Which of 13 crystals of space group R3m has a formation energy of −0.6883 eV/atom, within 0.0800 eV/atom? We calculate the formation energy for one candidate at a time with SevenNet-l3i5 in SevenNet. Previous calculations provide the volume per atom of each candidate. The table lists them.

| candidate | volume per atom (Å³) |
|---|---|
| AlNiAg | 15.313 |
| TiSiC2 | 11.968 |
| GdY2Fe9 | 15.417 |
| Al5SbAs3P | 24.206 |
| Sb3As5 | 26.130 |
| TiNbPb2O6 | 13.286 |
| CrCuS2 | 16.445 |
| BaTiO3 | 13.554 |
| Al8Sb3AsP4 | 24.491 |
| Hf2TaNb2C5 | 11.811 |
| AlCuO2 | 11.671 |
| TiCrCN | 9.432 |
| YSc2GaN4 | 11.880 |

Within crystals of space group R3m, earlier results show that the formation energy is mostly higher when the volume per atom is larger. Candidates are chosen with this in mind. We start with CrCuS2 and obtain a formation energy of −0.5407 eV/atom. The result exceeds the target. We pick a crystal with a smaller volume per atom, GdY2Fe9 at 15.417 Å³, and obtain −0.1199 eV/atom. Against expectation, GdY2Fe9 moved the result away from the target. The volume per atom alone does not decide, and the search continues. We need a lower value and therefore a smaller volume per atom. The next candidate, TiSiC2 (11.968 Å³), yields −0.1088 eV/atom. With TiSiC2 the result got worse, contrary to the rule of thumb. This shows that the volume per atom is only a rough guide. We continue. We need a lower value and therefore a smaller volume per atom. The next candidate, TiCrCN (9.432 Å³), yields −0.7397 eV/atom. This is the crystal the search was looking for.